# Candidates among crystals of space group P3m1 that contain sulfur for a required Young's modulus

Among 8 crystals of space group P3m1 that contain sulfur, the one with a Young's modulus of 42.55 GPa, within 2.00 GPa, was sought. The Young's modulus was calculated for one candidate at a time with r2SCAN in the unnamed code. The following table gives the mean nearest-neighbour distance of the candidates, taken from earlier calculations.

| candidate | mean nearest-neighbour distance (Å) |
|---|---|
| Be2CdHgS4 | 2.2412 |
| CdHg2S3 | 2.5566 |
| ZnCd5Se3S3 | 2.5326 |
| Zn2Cd2SeS3 | 2.4207 |
| Cd3TeSeS | 2.6481 |
| Hg3TeS2 | 2.6032 |
| Zn3TeSeS | 2.4412 |
| Hg3TeSeS | 2.6667 |

In the search, use was made of the tendency, seen in earlier results for crystals of space group P3m1 that contain sulfur, of a larger mean nearest-neighbour distance to go mostly with a lower Young's modulus.

First, Hg3TeSeS was calculated, yielding a Young's modulus of 37.14 GPa. As the value fell short of the target, Hg3TeS2, whose mean nearest-neighbour distance is smaller at 2.6032 Å, was calculated next and gave 35.65 GPa. Against the rule of thumb, Hg3TeS2 led away from the target. The mean nearest-neighbour distance is thus not the sole factor, and further candidates were considered. As the value fell short of the target, ZnCd5Se3S3, whose mean nearest-neighbour distance is smaller at 2.5326 Å, was calculated next and gave 47.75 GPa. A straight line through the last two results indicates a mean nearest-neighbour distance near 2.5629 Å. Among those left, CdHg2S3 (2.5566 Å) is nearest and gave 42.55 GPa. This crystal was therefore identified as the one sought, after four runs.